Our aim was to tune the share of Se replaced by S until the lattice parameter b of Ga2TeSe (single layer) came within 0.030 Å of 22.916 Å. All runs were done in MACE with MACE-MPA-0. Only the settings 0, 33.3, 66.7 and 100 % were possible for the runs.

The first run, at 33.3 %, gives 23.350 Å. The value is above the target, but from a single run we do not know in which direction to move. A second run at 100 % gives 22.934 Å. That is within the tolerance, so the search stops here.